Which of 9 crystals that contain bismuth has a minimum direct gap of 0.53 eV, within 0.10 eV? The minimum direct gap is calculated for one candidate at a time with r2SCAN in GPAW. The structures used here are those obtained from an earlier relaxation with PBE+D3(BJ). Known values of mean atomic mass for the candidates are listed in the following table.

| candidate | structure | mean atomic mass (u) |
|---|---|---|
| TaBiCl8 | P2 | 67.4 |
| BiIO | P4/nmm | 117.3 |
| BiSbTe3 | R3m | 142.7 |
| AuBiAsBr | R3m | 140.2 |
| LiBiBr4 | C2/m | 89.3 |
| Bi2Te2Se | R3m | 150.4 |
| BiBrO | P4/nmm | 101.6 |
| Bi2Se3 | C2/c | 131.0 |
| Bi2Te2S | R-3m | 141.0 |

The selection is guided by a trend seen in earlier results for crystals that contain bismuth: those with a higher mean atomic mass tend to have a smaller minimum direct gap. The first candidate is TaBiCl8, with a minimum direct gap of 2.57 eV. Being too high, the last result points to a higher mean atomic mass. BiIO, with 117.3 u, is calculated next and gives 2.18 eV. The result is too high, so a crystal with a higher mean atomic mass is taken next: Bi2Te2Se, with a mean atomic mass of 150.4 u. It gives 0.59 eV. This is the crystal that was sought, and the search ends here.